The question is which pressure brings the lattice parameter a of Fe2CoNi (Cm) to 8.26 Å, within 0.01 Å. Each run uses EAM in LAMMPS 22 Jul 2025. The search is limited to runs at 0, 2.5, 5 and 10 GPa.

Run one: 0 GPa, with 8.35 Å. The current value is too high. As pressure usually shortens the lattice parameters, the search steps to 5 GPa and obtains 8.26 Å. This is within tolerance of the target, 8.26 Å, and the search ends after two runs.